For Fe13Co3 (P4/mmm), the biaxial strain in the (001) plane was sought at which the mean nearest-neighbour distance equalled 2.49 Å to within 0.01 Å. The mean nearest-neighbour distance was calculated with PBE using VASP. Only the settings -3, -1.5, 0, +1.5 and +3 % were accessible to the calculations.

Starting at -1.5 %, the calculation gave a value of 2.45 Å. The current value was too low, and because stretching a crystal usually moves its atoms apart, the search turned to the side this implied. At +1.5 % the result was 2.47 Å. A linear estimate from the last two runs placed the target near +4.5 %. The run was made at the closest available setting, +3 %, and gave 2.49 Å. The target was reached at +3 %, with a value of 2.49 Å. The search had taken three runs.